The aim is to find the share of In replaced by Al at which GaIn3N4 (Cm) has a maximum zone-centre vibration frequency of 581.0 cm⁻¹, to within 6.0 cm⁻¹. I use PBE in the unnamed code. I can run calculations only at the following settings: 0, 33.3, 66.7 and 100 %.

Run one, at 33.3 %: 664.8 cm⁻¹. The value is above the target. To find the direction, I run a second point at 100 %, which gives 698.7 cm⁻¹. Since the last step went the wrong way, the next run is at 0 %. The result is 580.6 cm⁻¹. The value is close enough to 581.0 cm⁻¹, so I end the search after three runs.